For VWO5 (I4mm), we look for the pressure that gives a volume per atom of 15.759 Å³ (within 0.050 Å³). Calculations with PBEsol in VASP will tell us. Keep in mind that we cannot pick any setting we like. Runs exist for 0, 2.5, 5 and 7.5 GPa and nothing else.

The first run is at 0 GPa. It gives 16.499 Å³. So far the value is too high. Since pressure lowers the volume per atom, the search moves to 5 GPa. That run gives 15.923 Å³. Draw a straight line through the last two runs. It reaches the target at about 6.4 GPa. The nearest available setting is 7.5 GPa. It gives 15.650 Å³. None of the settings gives a result within the tolerance. The target of 15.759 Å³ is bracketed by the neighbours 5 GPa and 7.5 GPa. Of these, 7.5 GPa comes closest, with 15.650 Å³. If we join the two results by a straight line, the target sits at about 6.5 GPa.

All runs are collected in the following table. They appear in the order in which they were done.

```
pressure (GPa)  volume per atom (Å³)
0                             16.499
5                             15.923
7.5                           15.650
```